Here we search 8 crystals that contain sulfur for a band gap of 2.48 eV, allowing 0.10 eV. The calculations use WC in PySCF and treat one candidate at a time. The crystal structures used here had been relaxed beforehand with PBEsol.

For every candidate the mean atomic mass is known in advance, as listed below.

| candidate | mean atomic mass (u) |
|---|---|
| ZnS (wurtzite) | 49 |
| ZnCd3Te3S (Amm2) | 102 |
| IrS2 (Pa-3) | 85 |
| Sn3TeSeS (P3m1) | 99 |
| MgS (rock salt) | 28 |
| PtTeS (Cm) | 118 |
| InS (Pnnm) | 73 |
| PtS2 (Pa-3) | 86 |

To choose among the candidates, we use a trend seen in earlier results for crystals that contain sulfur: those with a higher mean atomic mass mostly show a smaller band gap.

We start the search with ZnCd3Te3S and obtain 0.00 eV.

Since the value is too low, the next candidate should have a lower mean atomic mass. We take ZnS, with 49 u, which gives 2.09 eV.

The result is below the target. We therefore choose a candidate with a lower mean atomic mass, namely MgS at 28 u, and obtain 2.61 eV.

So the search ends without a match. Taking the results so far together with the rule that guided the search, the crystal we want should have a mean atomic mass between 28 u and 49 u, yet none of the candidates we have not tried falls in that range. The closest we came was MgS, at 2.61 eV.